Step by step: matching a target bulk modulus among crystals that contain palladium

We have 12 crystals that contain palladium, and we want to find one with a bulk modulus of 171.77 GPa, within 7.00 GPa. The bulk modulus is calculated with PBEsol in SIESTA 5.4.2, one candidate at a time.

The table below lists the formation energy of each candidate, known from earlier calculations.

```
candidate              formation energy (eV/atom)
In2Pd (antifluorite)                        −0.39
HfAlPd (half-Heusler)                       −0.47
NiPd3 (Cu3Au type)                           0.04
CsKPdF6 (F-43m)                             −2.27
NiPdBi2 (P-3m1)                             −0.07
AuPdSn8 (C222)                              −0.19
Pd3Pt (Cu3Au type)                          −0.02
YPd3B (Pm-3m)                               −0.65
Au7Pd (Fm-3m)                               −0.03
CoPdSeO (R3m)                               −0.37
Pd3Bi2Te2 (R-3m)                            −0.26
Ba2NaLiPd2H6 (P-3m1)                        −0.56
```

Earlier results for crystals that contain palladium show that those with a higher formation energy mostly have a higher bulk modulus as well. We can use this to guide our choice among the candidates.

Our first choice is HfAlPd, and the calculation gives 129.58 GPa. Too low, so next comes NiPdBi2 with a higher formation energy of −0.07 eV/atom, giving 101.59 GPa. Against our expectation, NiPdBi2 lands further from the target. This reminds us that the formation energy is not the whole story. We carry on with the search. Since the value is too low, a crystal with a higher formation energy is chosen next. This is NiPd3, with 0.04 eV/atom, and it gives 218.43 GPa. Since the value exceeds the target, the next candidate should have a lower formation energy. The calculation for Au7Pd, whose formation energy is −0.03 eV/atom, gives 174.80 GPa. This matches the target of 171.77 GPa, so this crystal is the one we were looking for. The search took four runs.